Calculations with PBE in GPAW 26.7.0 are used to find the pressure that brings the change in volume per atom of NiSi2 (fluorite) to -3.062 %, within 0.400 %. Calculations are available only at the following settings: 5, 10, 15 and 20 GPa.

Starting at 20 GPa, the value comes out as -10.116 %. Since the first run sat at the edge of the available settings and fell short, the next run uses 15 GPa from the remaining side. The result is -8.052 %.

A straight line through the two latest runs gives about 2.9 GPa. Rounded to the nearest setting, 5 GPa, the run yields -3.090 %. The value falls inside the tolerance around the target, -3.062 %, and the search ends.